At which strain along [0001] under uniaxial stress does the uniaxial stress of K2GeF6 (P-3m1) come to 0.206 GPa, within 0.040 GPa? This was determined from PBEsol calculations performed in VASP 6.6.1. Runs are available at -1, -0.5, +0.5 and +1 % and at no other settings.

The first run was performed at +1 % and gave 0.389 GPa.

The next setting, +0.5 %, was selected on physical grounds: the value so far was too high, and more stretching needs more tensile stress. This run gave 0.199 GPa. The result is within the tolerance, and no further runs were needed. In total the search took two runs.